The task is to find the thickness of a film with (110) faces at which MgO (rock salt) has a band gap of 2.149 eV. A result within 0.010 eV counts. We use PBEsol in FLEUR MaX-R8.1. The crystal structures were relaxed beforehand, with PBE. Runs are possible at 4.5, 9, 13.5 and 18 Å, and at no other setting.

Our starting point is 9 Å. There the value is 2.036 eV. We are too low, and one point says nothing about the slope. Next we run at 4.5 Å, and get 1.245 eV. Wrong direction. The next run is on the other side, at 13.5 Å. There the value is 2.117 eV. We are closer, yet not there. Going further, to 18 Å, we get 2.151 eV. The result lies within the tolerance. The search is over after four runs.